**The pressure at which ZrHfN (Cmmm) reaches a given mean nearest-neighbour distance**

This part of the data set asks at which pressure the mean nearest-neighbour distance of ZrHfN (Cmmm) reaches 2.199 Å, within 0.003 Å. The answer comes from calculations with PBEsol in Quantum ESPRESSO. Calculations exist at 0, 4, 8 and 16 GPa. Settings in between were not run.

The search starts at 4 GPa, where the result is 2.212 Å.

We know that pressure usually brings the atoms closer together. With the value so far too high, the next run is placed at 8 GPa. It gives 2.197 Å.

This is within the tolerance, and the search ends after two runs.